### LaOs4Sb12 (Im-3): tuning the change in volume per atom through the pressure

We seek the pressure at which LaOs4Sb12 (Im-3) has a change in volume per atom of -6.662 %. A deviation of 0.200 % is accepted. The change in volume per atom is calculated with PET-OMAD-S, using UPET. Only the settings 2, 4, 6 and 8 GPa can be computed. Values between them are not available.

A first calculation at 4 GPa yields -3.740 %. This is too high. One run does not show which way to go. A second run is therefore made at 8 GPa. It gives -6.673 %.

The target of -6.662 % is thus met. The search required two runs. An interpolation between the runs places the exact value of -6.662 % at about 7.98 GPa.